### Reaching a target mean nearest-neighbour distance in GaN (rock salt) by adjusting the share of N replaced by P

The question is at which share of N replaced by P the mean nearest-neighbour distance of GaN (rock salt) reaches 2.3477 Å, within 0.0200 Å. Calculations with PBEsol in the unnamed plane-wave code are used to answer it. Calculations are available only at 0, 25, 50, 75 and 100 %.

A first run at 100 % gives 2.5439 Å.
The opening run, at an outermost setting, returned a value above the target. All remaining candidates lie on one side of it. The search continues with 50 %, which gives 2.3594 Å.
The target of 2.3477 Å is thus met within the tolerance. The search ends after two runs.